We sought the biaxial strain in the (0001) plane at which the minimum direct gap of AlAsO4 (P3_121) reaches 3.861 eV, within 0.004 eV, using PBE calculations in VASP 6.6.1. Runs can be carried out only at 0, +1, +2 and +3 %, with no intermediate settings.

The first run, at +3 %, gives 3.825 eV.

With the first run placed at one end of the range of settings and its result too low, all remaining candidates lie on a single side. Among them, +2 % comes next, and it gives 3.858 eV.

The value is within the tolerance, which ends the search.